Calculations with MACE-MPA-0 in MACE 0.3.16 serve to establish the biaxial strain in the (001) plane at which VAl3 (I4/mmm) attains a density of 3.73 g/cm³, within 0.01 g/cm³. The available runs are restricted to the settings 0, +1, +2 and +3 %.

A first calculation at 0 % gives 3.85 g/cm³. As the current value is too high and stretching a crystal usually lowers its density, the search moves to +2 %. The result there is 3.73 g/cm³. With this result the target of 3.73 g/cm³ is met within the tolerance, and the search ends.